### The band gap of crystals of space group P6_3mc that contain tellurium: a search for a given value

Which of 9 crystals of space group P6_3mc that contain tellurium has a band gap of 0.834 eV, within 0.040 eV, is examined here with PBEsol in the unnamed plane-wave code, the band gap being calculated for one candidate at a time. For each candidate, the volume per atom obtained in earlier calculations is given in the table below.

| candidate | volume per atom (Å³) |
|---|---|
| Zn3HgTe4 | 29.41 |
| MgZn3Te4 | 29.25 |
| Zn3CdTe4 | 29.38 |
| LaTeF | 27.11 |
| Zn2HgTe3 | 30.02 |
| BiTeF | 26.81 |
| ZnTe | 27.90 |
| HgZnTe2 | 31.11 |
| Zn3PbTe4 | 31.78 |

The choice of candidates was guided by earlier results for crystals of space group P6_3mc that contain tellurium, according to which those with a larger volume per atom mostly show a smaller band gap.

1. The first crystal examined is Zn3HgTe4, and its band gap is 0.662 eV.
2. To raise the result, a crystal with a smaller volume per atom is selected: MgZn3Te4 (29.25 Å³). Its calculation yields 1.385 eV.
3. To lower the result, a crystal with a larger volume per atom is selected: Zn3CdTe4 (29.38 Å³). Its calculation yields 1.055 eV.

After three runs, the search was concluded without a match. A volume per atom between 29.38 Å³ and 29.41 Å³ is indicated for the sought crystal by the guiding rule and the data collected, but no untried candidate lies within that range. The nearest result was that of Zn3HgTe4, 0.662 eV.